We look for the thickness of a film with (11-20) faces at which ScAlGaN3 (P3m1) has a surface energy of 1.691 J/m², within 0.003 J/m², using r2SCAN in the unnamed plane-wave code. Runs are possible only at the following settings: 4.8, 6.4, 8.1 and 9.7 Å.

Our first run is at 6.4 Å. It yields 1.700 J/m². Too high so far, and with one point the direction is unknown. The run at 9.7 Å gives 1.659 J/m². The runs at 6.4 Å and 9.7 Å bracket the target. A run at 8.1 Å, between the two, gives 1.693 J/m². That is close enough to the target of 1.691 J/m², and the search stops.